Which thickness of a film with (001) faces gives SrSi2 (P4_132) the wanted work function

The question is at which thickness of a film with (001) faces the work function of SrSi2 (P4_132) reaches 3.167 eV, within 0.010 eV. I answered it with revPBE calculations in GPAW. Before these calculations, the structures were relaxed with r2SCAN, a different method. The setup allows runs at 4.9, 6.6, 8.2 and 9.8 Å and at no other settings.

At 9.8 Å, the first run gives 3.436 eV. With the first run at the limit of the range giving a value that was too high, every remaining setting lies on one side of it. Next in line was 6.6 Å, which gave 3.251 eV. Still short of the target in the right direction. A run at 4.9 Å, further on, gives 3.172 eV. This meets the target of 3.167 eV within the tolerance, and the search stops after three runs.